We look for the pressure that brings the lattice parameter a of K2TeOF4 (Cmcm) to 6.078 Å, within 0.010 Å, using PET-OMAD-S calculations in UPET 0.3.1. Runs are possible only at the following settings: 0, 5, 10 and 20 GPa.

A first run at 5 GPa yields 6.139 Å.

The result so far is too high. As pressure usually shortens the lattice parameters, the search moves to 20 GPa, which yields 6.041 Å.

Drawing a straight line through the last two results puts the target near 14.3 GPa. The run at 10 GPa, the nearest setting, gives 6.071 Å.

This matches the target of 6.078 Å within the tolerance, so the search ends after three runs.